A search of crystals that contain thorium for a specified maximum zone-centre phonon frequency without LO shift

The task was to identify which of 9 crystals that contain thorium has a maximum zone-centre phonon frequency without LO shift of 187 cm⁻¹ within 4 cm⁻¹. The maximum zone-centre phonon frequency without LO shift was computed successively for individual candidates with PET-OMat-S in UPET.

The volume per atom of each candidate, known from earlier calculations, is listed in the following table.

```
candidate	volume per atom (Å³)
ThAl8Ni4 (I4/mmm)	14.9
ThIrPb (P-62m)	23.9
ThAs (CsCl type)	24.5
ThP (CsCl type)	22.4
ThBi (CsCl type)	30.7
ThNi2 (P6/mmm)	18.2
ThSb (CsCl type)	28.8
Th5Sn3 (P6_3/mcm)	31.3
Th3Na (Cu3Au type)	32.1
```

Earlier results for crystals that contain thorium show that those with a larger volume per atom mostly have a lower maximum zone-centre phonon frequency without LO shift. This trend was used to guide the choice among the candidates.

1. For ThSb, the first candidate, the calculation yields 112 cm⁻¹.
2. As the result falls short of the target, we turned to a crystal with a smaller volume per atom, namely ThIrPb (23.9 Å³), which yields 156 cm⁻¹.
3. Fitting a straight line to the last two points, the target corresponds to a volume per atom near 20.4 Å³. ThP, at 22.4 Å³, is the nearest candidate left and yields 188 cm⁻¹.

With 188 cm⁻¹, ThP meets the target of 187 cm⁻¹ after three runs.